I looked for the biaxial strain in the (0001) plane at which the mean nearest-neighbour distance of TiNbAlC (P-3m1) reaches 2.320 Å, within 0.001 Å, by calculating it with PBE in CP2K. Only -1.5, -0.75, 0, +0.75 and +1.5 % can be used as settings.

At 0 %, the first calculation yields 2.332 Å. At this point the result was too high. It is known that stretching a crystal usually moves its atoms apart, so the next run used -1.5 % and gave 2.321 Å. That is close enough to the target of 2.320 Å, and no further runs were needed.